Finding the pressure at which NaLuTi2O6 (Amm2) has a given lattice parameter b

The task is to find the pressure at which NaLuTi2O6 (Amm2) has a lattice parameter b of 5.390 Å. A deviation of 0.006 Å is allowed. Each run is a calculation with CHGNet 0.3.0, done in the chgnet package. The allowed settings are 0, 2.5, 5 and 7.5 GPa. We cannot run a calculation at any other setting.

Start with 0 GPa. The calculation returns 5.440 Å.

We have a value that is too high. It is known that pressure usually shortens the lattice parameters. This points to 2.5 GPa as the next setting. That run gives 5.401 Å.

The value moved toward the target but did not reach it. So we continue to 5 GPa. It gives 5.370 Å.

Compare the neighbouring settings 2.5 GPa and 5 GPa. One result lies above 5.390 Å and one below. Neither is within the tolerance, so no setting fits. The nearer result belongs to 2.5 GPa: 5.401 Å. A straight line between them meets the target at about 3.4 GPa.